We search 11 films with (11-20) faces for a surface energy of 0.24 J/m², within 0.05 J/m². The calculations use PBE in VASP 6.6.1. One candidate is done at a time. We start from known values. Earlier calculations give the following mean nearest-neighbour distance for the candidates:

```
candidate           crystal structure    film  mean nearest-neighbour distance (Å)
CdS(11-20)                   wurtzite   8.4 Å                                2.505
MgZnSeS(11-20)                    R3m   8.1 Å                                2.381
ScCuS2(11-20)                    P3m1   9.4 Å                                2.330
HfAl2CdO6(11-20)                P-3m1   6.8 Å                                1.881
CsLaNF(11-20)                     R3m   7.7 Å                                2.462
Na6SiTe(11-20)                  P-6m2  10.6 Å                                3.018
AlNiCu2(11-20)                   P3m1   5.3 Å                                2.424
Ga3AlN4(11-20)                   P3m1   4.8 Å                                1.871
CdTe(11-20)                  wurtzite   9.3 Å                                2.811
MgSnN2(11-20)                   P-6m2   3.7 Å                                2.100
Mg2BeCd2Te5(11-20)                R3m   6.8 Å                                2.681
```

Earlier results for films with (11-20) faces show a trend. Those with a larger mean nearest-neighbour distance mostly have a lower surface energy. This guides the choice. The first candidate is MgZnSeS(11-20). Its surface energy comes out at 0.34 J/m². The result is above the target. So the next pick is CsLaNF(11-20), with a larger mean nearest-neighbour distance of 2.462 Å. It gives 0.46 J/m². With CsLaNF(11-20) the result got worse, not better. So the mean nearest-neighbour distance is not the whole story. The search continues. Since the result is too high, the next candidate has a larger mean nearest-neighbour distance. This is Mg2BeCd2Te5(11-20), with 2.681 Å. Its result: 0.23 J/m². This is the crystal that was sought.